### Finding the biaxial strain in the (100) plane at which BaCl2 (Pnma) reaches a target band gap

Calculations with r2SCAN+rVV10 in VASP determine at which biaxial strain in the (100) plane the band gap of BaCl2 (Pnma) reaches 5.553 eV within 0.008 eV. Prior to these calculations, the structures were relaxed with PBEsol. The accessible settings are limited to -0.75, 0, +0.75 and +1.5 %.

Starting at 0 %, the result is 5.489 eV. This is too low, and one run does not show which way to go, so a second run is made at +0.75 %. It gives 5.529 eV.

A linear estimate from the last two runs puts the target at about +1.20 %. The nearest setting available is +1.5 %, which gives 5.570 eV. Neither +0.75 % nor +1.5 %, which are neighbours among the available settings, gives a result within tolerance, although the target 5.553 eV lies between their results. Of the two, +1.5 % is closer, with 5.570 eV. A linear estimate places the target at about +1.19 %.